Here the target is a density of 9.389 g/cm³ for Al3Cu3Ir2 (P-6m2), within 0.020 g/cm³, and the quantity we vary is the pressure. Calculations are done with PBE in GPAW. Keep in mind that calculations are available only at 0, 2, 4 and 6 GPa, so the answer has to be one of these settings.

Starting at 0 GPa, we find 9.164 g/cm³. So far the result is too low. Recall that pressure raises the density. Following that, we try 4 GPa next and obtain 9.394 g/cm³. This is within the tolerance, so the search stops here. The exact target of 9.389 g/cm³ would lie at about 3.91 GPa, according to an interpolation between the runs.